This section looks at the ionisation energy of GeS (R3m). We look for the thickness of a film with (11-20) faces where it equals 4.880 eV, within 0.008 eV. All runs use PBEsol in GPAW. The runs are limited to 3.8, 7.5, 11.3 and 15 Å.

We begin with a run at 11.3 Å. It gives 4.835 eV. This is below the target. We cannot yet tell which way to move. A second run at 3.8 Å gives 4.946 eV.

The target falls between the runs at 3.8 Å and 11.3 Å. The next run is at 7.5 Å, in between. It gives 4.879 eV. This is within the tolerance, and the search is finished.